Take CuAgPdSn (Pm). We change its biaxial strain in the (100) plane until the density is 10.35 g/cm³, within 0.02 g/cm³. The calculations are PBEsol, done in VASP. Nothing between the listed points is computed. The available settings are -2.4, -1.2, 0, +1.2 and +2.4 %.

Start with +1.2 %. The value comes out at 10.27 g/cm³. The value came out too low. What we know is that stretching a crystal usually lowers its density. So -1.2 % is the sensible next step. It gives 10.45 g/cm³. Use the last two points for a linear estimate. That gives about +0.1 %. The available setting nearest to it is 0 %, with 10.36 g/cm³. That result falls inside the tolerance. The search ends here, with three runs in total.